## Search over biaxial strain in the (001) plane for a target density in In2SiGeO7 (Cm)

We search for the biaxial strain in the (001) plane at which the density of In2SiGeO7 (Cm) reaches 5.078 g/cm³ within 0.009 g/cm³, computing each run with SevenNet-0 in SevenNet 0.13.0. We restrict the calculations to the settings -2, -1, 0, +1 and +2 %, since the setup admits no others.

At 0 %, the first calculation yields 5.164 g/cm³.

So far the value is too high. We know that stretching a crystal usually lowers its density. The next run therefore uses +2 % and returns 5.077 g/cm³.

This is close enough to the target of 5.078 g/cm³, and the protocol ends after two runs.

An interpolation between the runs gives 5.078 g/cm³ at roughly +1.98 %.